Target: density of Pd3PtSi4 (Pm) equal to 8.533 g/cm³, within 0.007 g/cm³. The biaxial strain in the (010) plane needed is found from PBE calculations in VASP. Calculations can be carried out at 0, +1.2, +2.4 and +3.6 % and at no other settings.

The search begins at 0 %, which gives 8.592 g/cm³. Because stretching a crystal usually lowers its density, and the value obtained so far is too high, the search was moved to +2.4 %. This run gave 8.493 g/cm³. A straight line through the last two runs reaches the target at about +1.4 %. The nearest available setting, +1.2 %, gives 8.530 g/cm³. This is within the tolerance, and the search ends.